## Finding the pressure that gives SiGeSn2 (P3m1) the wanted maximum zone-centre phonon frequency without LO shift

Goal: find the pressure at which SiGeSn2 (P3m1) has a maximum zone-centre phonon frequency without LO shift of 345.8 cm⁻¹, give or take 1.0 cm⁻¹. Method: PBE in GPAW 26.7.0. The settings we could run are 0, 1.5, 3 and 4.5 GPa. Nothing in between was computed.

First run at 0 GPa: 326.1 cm⁻¹. The value from the first run is too low, and that run used the end setting of the range. So the only settings worth trying are on the opposite side. With 1.5 GPa the result is 336.4 cm⁻¹.

A linear estimate gives about 2.9 GPa. The closest available setting is 3 GPa, with 345.4 cm⁻¹. Good enough. The search ends here, after three runs in total.

Here are all the runs described above, in the order they were made.

```
pressure (GPa)  max. phonon at Γ, no LO shift (cm⁻¹)
0                                              326.1
1.5                                            336.4
3                                              345.4
```